This report tracks a search: we vary the pressure for TiTaWN3 (Pm) until its density reaches 12.563 g/cm³ within 0.008 g/cm³, calculating with PBEsol in Quantum ESPRESSO. We restrict the search to 0, 1.5, 3 and 4.5 GPa, since the setup allows runs at these settings only.

The first result is 12.718 g/cm³, at 4.5 GPa. The result so far is too high. Since pressure raises the density, the search moves to 3 GPa, which gives 12.666 g/cm³. A linear estimate from the last two runs puts the target near 0.0 GPa. We run the nearest available setting, 0 GPa, and get 12.562 g/cm³. This lies within the tolerance, and the search closes after three runs.